# Target volume per atom of Na4IrO4 (I4/m): determination of the strain along [110] under uniaxial stress

At which strain along [110] under uniaxial stress does the volume per atom of Na4IrO4 (I4/m) reach 13.74 Å³, within 0.02 Å³? Calculations with PBE in VASP answer this. The accessible settings are limited to -3.6, -2.4, -1.2 and 0 %.

The first run, at 0 %, gives 13.95 Å³. So far the value is too high, and stretching a crystal usually gives it more volume. This points to -1.2 %, which gives 13.84 Å³. A linear estimate from the last two runs puts the target near -2.3 %. The closest setting available is -2.4 %, which gives 13.73 Å³. This meets the target within the tolerance, and no further runs are needed.